We want the pressure at which SnPb3S4 (Cmmm) has a mean nearest-neighbour distance of 2.85 Å, to within 0.01 Å, and we find it with LDA calculations in SIESTA 5.4.2. The choice is limited to the settings that can actually be calculated, namely 0, 2, 4 and 6 GPa.

The search opens at 2 GPa, with a result of 2.88 Å. Physics gives a clear hint here, since pressure usually brings the atoms closer together. As the value so far is too high, the next step is 4 GPa, which yields 2.85 Å. That is within the tolerance, so the search ends here after two runs.